A target mean nearest-neighbour distance among crystals of space group Immm

PBEsol calculations in VASP are run on 14 crystals of space group Immm, one at a time, until one shows a mean nearest-neighbour distance of 2.557 Å within 0.030 Å.

Known values of mean atomic mass for all candidates:

| candidate | mean atomic mass (u) |
|---|---|
| BaY2PtO5 | 66 |
| Ge2SnSe3 | 83 |
| Mg3Cd2O5 | 38 |
| In3Ni | 101 |
| Cr3B4 | 28 |
| K2PdO2 | 43 |
| VW2N3 | 77 |
| Hf2AlSi2 | 88 |
| V3GeS8 | 40 |
| Nb2CoSi2 | 60 |
| In4Mo | 111 |
| KC | 26 |
| TiNbB4 | 31 |
| Ca2PdO3 | 39 |

Among crystals of space group Immm, a higher mean atomic mass has mostly gone with a larger mean nearest-neighbour distance in earlier results, and the search uses this.

The search starts with In4Mo, which yields 2.772 Å. The last result is above the target, so Hf2AlSi2 follows, whose mean atomic mass of 88 u is lower. It yields 2.546 Å. This crystal is the one that was looked for, so the search ends after two runs.